We searched 13 films that contain oxygen for an electron affinity of 5.516 eV (tolerance 0.200 eV), calculating one candidate after another with PBE in GPAW. Before the calculations, the structures were relaxed using PBEsol.

The table gives the band gap of each candidate, taken from earlier calculations.

| candidate | crystal structure | film | band gap (eV) |
|---|---|---|---|
| SrSnO2(010) | P2_1/m | 8.9 Å | 2.003 |
| Mg2Zn2Se3O(11-20) | – | 8 Å, O at the surface | 2.257 |
| SnO2(0001) | P3_221 | 10.4 Å | 1.785 |
| Li2CO3(001) | C2/c | 11.2 Å | 5.050 |
| HfTiO4(110) | Pmc2_1 | 3.6 Å | 3.715 |
| ZrSi3O8(010) | Cmmm | 9.5 Å | 2.057 |
| LiBeBO3(010) | P-1 | 7.9 Å | 4.516 |
| Cd2As2O7(110) | C2/m | 10.9 Å | 1.893 |
| LiTaO3(11-20) | R3c | 7.7 Å | 3.113 |
| BaO(001) | rock salt | 16.8 Å | 2.093 |
| TaNO(100) | C2/m | 12.4 Å | 2.251 |
| SnSiO4(100) | Pmn2_1 | 7.4 Å | 0.407 |
| LiLa2TaO6(010) | P2_1/c | 11.5 Å | 3.518 |

Going by earlier results for films that contain oxygen, candidates with a larger band gap should mostly have a smaller electron affinity, so the choice is made on that basis.

The search starts with TaNO(100), giving 4.613 eV.

That is too low, so next is a crystal with a smaller band gap: SnO2(0001), at 1.785 eV. It gives 5.511 eV.

So this is the one, and the search is complete after two runs.